**Search among crystals that contain arsenic for a crystal with a given minimum direct gap**

Calculations with HSE06@PBE in GPAW were run on one candidate at a time to find which of 14 crystals that contain arsenic had a minimum direct gap of 2.277 eV, within 0.070 eV. Before these calculations, the structures had been relaxed with LDA.

Each candidate is listed below with its mean atomic mass, which was known before the search.

```
candidate          mean atomic mass (u)
Al5As4P (I-4)                        47
AlGa4As5 (Cm)                        68
GaIn2AsP2 (P3m1)                     73
GaAlAs2 (Pmc2_1)                     62
AlIn2As2P (Cm)                       73
LiAsO3 (R-3)                         26
YZn3As2P (P-6m2)                     67
Ga4Sb2AsP (I-4)                      79
Al3As2P (P3m1)                       44
In3AsP2 (Imm2)                       80
AlGa2In2As5 (Cm)                     77
LiAsSe2 (Cm)                         60
Ga2AsP (Pm)                          61
Al3In3As5P (P3m1)                    69
```

In earlier results for crystals that contain arsenic, a smaller minimum direct gap was mostly found where the mean atomic mass was higher. This trend guided the search.

The first candidate was Al3As2P, with a minimum direct gap of 2.908 eV. The result was above the target, so the next candidate had a higher mean atomic mass. This was Al5As4P (47 u), which gave 2.550 eV. To bring the value down toward the target, LiAsSe2 was taken next for its higher mean atomic mass of 60 u. The result was 0.847 eV. The search ended without a match. Based on the results so far and the rule that guided the search, the wanted crystal was expected to have a mean atomic mass between 47 u and 60 u, but none of the untried candidates fell in that range. The closest result was that of Al5As4P, at 2.550 eV.